It was to be found which of 11 crystals that contain tin reaches a bulk modulus of 128.76 GPa, within 6.00 GPa. For this, the candidates were calculated one at a time with LDA, using VASP. For each candidate the formation energy was known beforehand from earlier calculations, as shown in the following table.

```
candidate,formation energy (eV/atom)
Cs2Sn2Br3Cl3 (Cm),-1.5337
ZrSnO3 (cubic perovskite),-2.6694
Hf2SiSnO8 (I-4m2),-3.1575
Ca2TiSnO6 (P4/mmm),-2.9864
SrTi2SnO6 (Fm-3m),-3.0957
LiAuSn2 (P-3m1),-0.3413
BaSrTiSnO6 (F-43m),-3.0817
Si2Ge3Sn (I-4m2),0.0660
MgSnO3 (R-3),-2.4876
SiSn (Pmma),0.1414
GeSnS2 (Cm),-0.4236
```

For crystals that contain tin, a higher formation energy has been found in earlier results to go mostly with a lower bulk modulus. The choice was guided by this.

The first calculation was done for Hf2SiSnO8 and gave a bulk modulus of 226.57 GPa. To bring the result down, Cs2Sn2Br3Cl3 was taken next, as its formation energy of -1.5337 eV/atom is higher. It gave 27.73 GPa. By a linear estimate through the last two results, the target lies at a formation energy of about -2.3587 eV/atom. Among the remaining candidates, MgSnO3 is closest, at -2.4876 eV/atom, and gave 167.05 GPa. Based on the runs so far and the rule that guided them, a formation energy between -2.4876 eV/atom and -1.5337 eV/atom would be required. None of the remaining candidates lies in that interval, so the search has been ended. MgSnO3 came closest, at 167.05 GPa.